Goal: a substitution energy of 3.688 eV, to within 0.200 eV. The candidates are 13 point defects in crystals that contain silicon. LDA calculations in VASP 6.6.1 are run for one at a time. The change in volume per atom of every candidate is known from earlier calculations. Here they are.

```
candidate  crystal structure                                                             defect  change in volume (%)
ZrTiW2Si4               Pmm2                                         Bi-doped, cell of 32 atoms                  2.66
ZrTi3Si4                  Pm                                         Hf-doped, cell of 32 atoms                 -0.29
HfSiS                 P4/nmm  Pb-doped, −1% biaxial strain in the (001) plane, cell of 24 atoms                  2.56
Si5GeN8                   Pm                                          C-doped, cell of 42 atoms                  0.97
Na2SiO3               Cmc2_1                                          P-doped, cell of 36 atoms                  5.54
Fe2SiO4               spinel                                         Al-doped, cell of 28 atoms                  0.96
Si7Ge                    R3m                                         Al-doped, cell of 32 atoms                  0.51
SiGe2C                   R3m                                         Ga-doped, cell of 28 atoms                 -0.32
Si2GeN4                  R3m                                         Sb-doped, cell of 28 atoms                  3.89
Si5SnC6                 P3m1                                          N-doped, cell of 48 atoms                 -0.34
TiMoSi2                 Pmm2                                         In-doped, cell of 32 atoms                  1.61
PdPtSi2               Pmn2_1                                         Ga-doped, cell of 32 atoms                  0.19
NiSi2               fluorite                                         Au-doped, cell of 24 atoms                  4.77
```

For point defects in crystals that contain silicon, earlier results help. When the change in volume per atom is larger, the substitution energy is mostly higher as well. The choice follows this trend.

The first candidate is Ga-doped SiGe2C. Its substitution energy comes out at 0.068 eV. That is too low. So a crystal with a larger change in volume per atom comes next: Pb-doped HfSiS, whose change in volume per atom is 2.56 %. It gives 5.207 eV. A straight line through the last two results puts the target at a change in volume per atom of about 1.71 %. Of those left, In-doped TiMoSi2 comes nearest, at 1.61 %. It gives 1.585 eV. The search ends here without a match. From the results so far and the rule behind the search, the wanted crystal should have a change in volume per atom between 1.61 % and 2.56 %. None of the untried candidates falls in that range. The closest result came from Pb-doped HfSiS, at 5.207 eV.